Which strain along [0001] under uniaxial stress gives GeSiC2 (P-6m2) a static permittivity of 16.52, to within 0.10? This is determined by calculations with PBE+D3(BJ) in VASP. No settings other than -1, -0.5, 0, +0.5 and +1 % can be run.

Starting at +0.5 % gives 15.52. Too low. To find the direction, a second run follows at +1 %, giving 15.02.

A linear estimate from the last two runs puts the target near -0.50 %. The next run is at -0.5 %, the closest setting available, and gives 16.47. With 16.47 at -0.5 %, the target is met after three runs.